### Which pressure gives ZrB2 (P6/mmm) the wanted change in volume per atom

The aim was to find the pressure at which the change in volume per atom of ZrB2 (P6/mmm) reached -0.931 %, within 0.100 %. Calculations with PBEsol in VASP were used. Runs were possible only at 2.5, 5, 7.5 and 10 GPa.

Run 1 was made at 10 GPa and gave -3.651 %. The search opened at an extreme setting. The value there was under the target, so the next run moved inward to 5 GPa, which yielded -1.907 %. A straight line through the last two runs reached the target at about 2.2 GPa. The nearest available setting, 2.5 GPa, gave -0.974 %. This was close enough to -0.931 % to end the search. In total it took three runs.